For HfTi3O8 (Cm), the aim is a volume per atom of 12.6 Å³, within 0.1 Å³, and the quantity to be varied is the pressure. The calculations were carried out at the MACE-MPA-0 level in MACE 0.3.16. Calculations are, however, available only at 0, 5, 10 and 20 GPa, so the answer must be drawn from these settings alone.

A first calculation at 0 GPa produces 13.0 Å³. Because pressure lowers the volume per atom, a value that is too high indicates which side of the range to explore. The next run, at 10 GPa, yields 12.1 Å³. A straight line through the last two runs reaches the target at about 4.4 GPa. The nearest available setting is 5 GPa, which gives 12.6 Å³. With the target met to within the tolerance, nothing further is required.